### Determination of the biaxial strain in the (0001) plane that gives HfS2 (CdI2 type) a specified band gap

To establish the biaxial strain in the (0001) plane that gives HfS2 (CdI2 type) a band gap of 1.99 eV, within 0.01 eV, a series of G0W0@LDA calculations is run in ABINIT. The underlying structures are those obtained from an earlier relaxation with PBE+D3(BJ). Calculations are available only at 0, +0.8, +1.6 and +2.4 %.

The search begins at 0 %, where the result is 1.81 eV. A value that is too low at the very edge of the range leaves only one direction open. Accordingly, +0.8 % is tried next, with a result of 1.87 eV.

A straight line through the last two runs reaches the target at about +2.40 %. The nearest available setting lies at +2.4 %, where the result is 1.99 eV. This is within the tolerance of the target, and the search ends here.